Finding the biaxial strain in the (001) plane that gives GaInAsP (Pmn2_1) the wanted in-plane stress

This entry searches for the biaxial strain in the (001) plane at which the in-plane stress of GaInAsP (Pmn2_1) is 1.8 GPa, allowing 0.2 GPa. PBE calculations in VASP supply the values. The calculations can be set up at -2, -1, +1 and +2 %, and at no other settings.

The first run, at +1 %, gives 0.9 GPa.

So far the result is too low. It is known that more stretching needs more tensile stress. That points to +2 % as the next setting, and it gives 1.7 GPa.

This meets the target of 1.8 GPa within the tolerance, which ends the search.